For Al2Ga4As5P (Cm), the biaxial strain in the (100) plane is varied until the mean nearest-neighbour distance reaches 2.4463 Å within 0.0020 Å. All runs use GFN1-xTB in tblite. Calculations can be performed at -1.5, 0, +1.5 and +3 % only.

The initial run is made at 0 % and gives 2.4337 Å. The result is too low, and because stretching a crystal usually moves its atoms apart, the search moves to +1.5 %. This run gives 2.4469 Å. The target is met at +1.5 %, with 2.4469 Å. This took two runs.